We searched 10 crystals that contain vanadium for one with a degree of spin polarisation near the Fermi level of 89.53 %, within 3.00 %, computing the degree of spin polarisation near the Fermi level of each candidate in turn with PBE in Quantum ESPRESSO 7.5. The geometries used here come from earlier relaxations with PBEsol.

The candidates and their known mean atomic mass are as follows.

<table>
<tr><th>candidate</th><th>mean atomic mass (u)</th></tr>
<tr><td>HfVCu2O4 (P4/mmm)</td><td>53</td></tr>
<tr><td>VO2 (P4_2/mnm)</td><td>28</td></tr>
<tr><td>VCrO4 (Cmmm)</td><td>28</td></tr>
<tr><td>VNiAs2 (Pmn2_1)</td><td>65</td></tr>
<tr><td>Zr2VN (P6_3/mmc)</td><td>62</td></tr>
<tr><td>ZrHfVN3 (Imm2)</td><td>60</td></tr>
<tr><td>ZrVCoSi2 (I-4m2)</td><td>51</td></tr>
<tr><td>MgVAs (Fmm2)</td><td>50</td></tr>
<tr><td>VCrAs2 (P-3m1)</td><td>63</td></tr>
<tr><td>NbVO4 (I-4m2)</td><td>35</td></tr>
</table>

Since crystals that contain vanadium with a higher mean atomic mass have mostly shown a lower degree of spin polarisation near the Fermi level in earlier results, the candidates are chosen with this in mind.

We started with Zr2VN, which gives 28.49 %.

Since the result is too low, we chose NbVO4, whose mean atomic mass is lower at 35 u, and obtained 89.53 %.

With this the target of 89.53 % is met within the tolerance, and this crystal is the answer.